A target density in crystals that contain carbon

Take 15 crystals that contain carbon. We're looking for a density of 1.5 g/cm³, to within 0.2 g/cm³. We compute one candidate at a time, with optPBE-vdW in VASP.

First, the mean atomic mass. We already have it for all of them:

| candidate | structure | mean atomic mass (u) |
|---|---|---|
| CuCSN | R3m | 30.41 |
| ZnCd2C3N6 | C2/m | 34.19 |
| Te2C | P4_2/mnm | 89.07 |
| CO2 | P4_2/mnm | 14.67 |
| CdCN2 | R-3m | 38.11 |
| TiAlMo2C2 | P6_3/mmc | 48.46 |
| CO | P2_13 | 14.00 |
| Au2C2SN2O | Pm | 61.75 |
| TiTa2AlC2 | P6_3/mmc | 76.80 |
| H9C14NO | P2_1/c | 8.29 |
| CO | rock salt | 14.00 |
| CO | zinc blende | 14.00 |
| H2C6S2I2O | P-1 | 31.38 |
| Te3C4N5 | P-1 | 41.74 |
| Ti2AlC | P6_3/mmc | 33.68 |

We look at earlier results for crystals that contain carbon. Those with a higher mean atomic mass mostly show a higher density. So we choose with that in mind. Let's begin with CuCSN. We get 2.9 g/cm³. The value is too high, so we move to a lower mean atomic mass. We take CO2 (14.67 u) and get 1.7 g/cm³. So this is the crystal we were looking for.